The task in this entry is to find the strain along [001] under uniaxial stress at which the maximum zone-centre phonon frequency without LO shift of KLaTi2O6 (Amm2) comes to 700 cm⁻¹, with a tolerance of 1 cm⁻¹. I use PBE in VASP 6.6.1. For this question I am restricted to runs at -2, -1, 0, +1 and +2 %.

At -1 % the result is 704 cm⁻¹.

That is too high, and one run does not show which way to go, so I make a second run at 0 %. It gives 709 cm⁻¹.

A linear estimate from the last two runs puts the target near -1.8 %. I run at -2 %, the closest available setting, and get 700 cm⁻¹.

This result lies close enough to 700 cm⁻¹, and the search ends after three runs.